### Picking a crystal from crystals that contain molybdenum by its formation energy

Which of 11 crystals that contain molybdenum had a formation energy of −0.4307 eV/atom, within 0.0600 eV/atom? To find out, we calculated the formation energy of one candidate at a time, using PBEsol in the unnamed plane-wave code.

Earlier calculations had given us the volume per atom for each candidate. The table below lists them.

| candidate | structure | volume per atom (Å³) |
|---|---|---|
| AlRhRuMo | P4mm | 13.7 |
| HfMo2N | Cmmm | 14.2 |
| WMoO6 | P4/nmm | 13.9 |
| WMo | P2_1/m | 15.5 |
| MoSnO4 | I4_1md | 11.7 |
| Zr3Mo3C2N4 | P-3m1 | 11.4 |
| Mo6As5P | P-62m | 15.5 |
| NbMoSi | Fmmm | 15.1 |
| TiMoSiC | P6_3mc | 12.5 |
| TiMoN | I4_1md | 11.8 |
| TaMoSi | P-62m | 15.0 |

We used a trend seen in earlier results for crystals that contain molybdenum: those with a larger volume per atom mostly had a higher formation energy. This guided which candidate we picked.

We began with Mo6As5P and obtained a formation energy of −0.3649 eV/atom. Too high. We moved to a crystal with a smaller volume per atom and chose NbMoSi, at 15.1 Å³. Its result was −0.4814 eV/atom. The value lay within the tolerance, so this crystal was the one, and the search was complete after two runs.